Search among crystals of four elements for a set minimum direct gap

Which of 17 crystals of four elements has a minimum direct gap of 3.2 eV, within 0.1 eV? We calculate the minimum direct gap one candidate at a time with PBE in VASP.

Known values of the formation energy, from earlier calculations, are as follows:

| candidate | formation energy (eV/atom) |
|---|---|
| BaTa2Nb2O11 (R-3m) | -2.809 |
| Al2GaInN4 (R3m) | -0.698 |
| WMo2TeO12 (I4mm) | -1.688 |
| Sc4AlInN6 (Cmmm) | -1.328 |
| Ca2Mg4Bi3Sb (Cm) | -0.592 |
| NaLaSeO (R3m) | -2.135 |
| TiAl2PbO6 (Imm2) | -2.439 |
| Cs4PbTeC (R3m) | 0.037 |
| La2MgTiO6 (P2_1/c) | -3.293 |
| Cs2ZnPbBr6 (I4/m) | -1.341 |
| SrTi2SnO6 (P4/mmm) | -2.683 |
| PbBiSbO6 (P312) | -1.176 |
| CsRbCd2F6 (Fm-3m) | -2.445 |
| Zn2Hg3PbS6 (P3m1) | -0.341 |
| CsSnBr2Cl (P4/mmm) | -1.370 |
| K2TaNbO6 (Fm-3m) | -2.611 |
| Zn2BeSeS2 (P3m1) | -0.774 |

Candidates are chosen using a trend seen in earlier results for crystals of four elements. Those with a higher formation energy mostly show a smaller minimum direct gap.

First, K2TaNbO6: the result is 1.8 eV.

Since the value is below the target, we turn to La2MgTiO6, with a lower formation energy of -3.293 eV/atom. It returns 3.2 eV.

That meets the target of 3.2 eV within the tolerance. The search ends here, after two runs.